At which share of In replaced by Al does the lattice parameter c of In4As3P (Pmm2) come to 5.7330 Å, to within 0.0200 Å? Calculations with PET-OMAD-S in UPET 0.3.1 are used to answer this. Calculations are available only at the following settings: 0, 25, 50, 75 and 100 %.

At 100 %, the initial calculation yields 5.6213 Å. At the extreme setting used first, the value was too low. This leaves only the settings on one side to be tried. The run at 75 % gives 5.7308 Å. The result is within the tolerance, so no further run is needed. In total, two runs were made.